The question is this. At which biaxial strain in the (001) plane does the volume per atom of VCr3B3C (Amm2) reach 8.090 Å³, within 0.020 Å³? Calculations with PBEsol in GPAW will answer it. Calculations are available only at the following settings: -1.6, -0.8, 0, +0.8 and +1.6 %.

The search starts at 0 %, which gives 8.175 Å³. The current value is too high. We recall that stretching a crystal usually gives it more volume. This points to -1.6 % as the next setting, and the calculation gives 7.998 Å³. The last two runs define a straight line. It meets the target at roughly -0.77 %. The closest setting available is -0.8 %, with a result of 8.085 Å³. This lies within the tolerance of the target, so the search ends.